**Tuning the mean nearest-neighbour distance of CdHgSeS (Pmm2) by biaxial strain in the (001) plane**

The question is at which biaxial strain in the (001) plane the mean nearest-neighbour distance of CdHgSeS (Pmm2) reaches 2.6008 Å, within 0.0010 Å. It is answered by calculations with MS2 in VASP 6.6.1. At settings other than 0, +1.2, +2.4 and +3.6 %, no runs could be done.

At 0 %, the first calculation yields 2.5859 Å. It is known that stretching a crystal usually moves its atoms apart. With the current value too low, the search therefore moves to +2.4 %, where the result is 2.5979 Å. Since the result moved toward the target without reaching it, the next run is made further on, at +3.6 %. It yields 2.6033 Å. The search ends without a setting that satisfies the tolerance. The results for +2.4 % and +3.6 %, which are neighbours in the available range, enclose the target of 2.6008 Å. The closer one belongs to +3.6 % and equals 2.6033 Å. The linear estimate for the target is +3.0 %.